**Finding the pressure that gives ZrSe2 (CdI2 type) a target density**

At which pressure does the density of ZrSe2 (CdI2 type) come to 6.184 g/cm³, within 0.010 g/cm³? Calculations with LDA in GPAW 26.7.0 answer the question. The data set contains runs at 0, 0.5, 1 and 2 GPa only.

We start at 0 GPa and obtain 5.904 g/cm³. The current value is too low, and pressure raises the density. The search therefore continues with 0.5 GPa, where it finds 5.999 g/cm³. Drawing a straight line through the last two results, we expect the target at about 1.47 GPa. The run at 1 GPa, the nearest option, yields 6.067 g/cm³. From a linear estimate through the last two points, the target lies near 1.86 GPa. We take 2 GPa, the nearest setting, and get 6.190 g/cm³. The target, 6.184 g/cm³, is reached within the tolerance, and the search stops.